To find the share of Zn replaced by Hg that gives ZnCdTe2 (I-42d) a lattice parameter c of 12.73 Å (within 0.03 Å), we ran a series of PBEsol calculations in VASP. For this question, the choice is limited to 0, 25, 50, 75 and 100 %, since those are the only settings at which runs are possible.

Run 1 is at 25 % and yields 12.61 Å. Too low. One run is not enough to know which way to go, so the next run is at 50 %. It gives 12.75 Å. This falls inside the tolerance, so no further runs are needed. In total the search took two runs. Exactly 12.73 Å corresponds, by interpolation between the runs, to about 46.4 %.